### Search over share of N replaced by P for a chosen lattice parameter c of AlGa2N3 (I-4m2)

Which share of N replaced by P brings the lattice parameter c of AlGa2N3 (I-4m2) to 15.519 Å, give or take 0.100 Å? The answer comes from PET-OMAD-S+D3(BJ) calculations in UPET 0.3.1. The data set covers 0, 16.7, 50, 83.3 and 100 % and no intermediate settings.

Starting at 0 % gives a value of 13.271 Å. With the first run at an extreme setting and a result below the target, there is no room to go further out. The search continues with 16.7 % and obtains 13.667 Å. A straight line through the last two runs reaches the target at about 95 %. The nearest available setting is 100 %, which gives 16.195 Å. By a linear estimate from the last two runs, the target lies at about 78 %. Running at 83.3 %, the nearest available setting, gives 15.553 Å. This is within the tolerance, so the search ends here.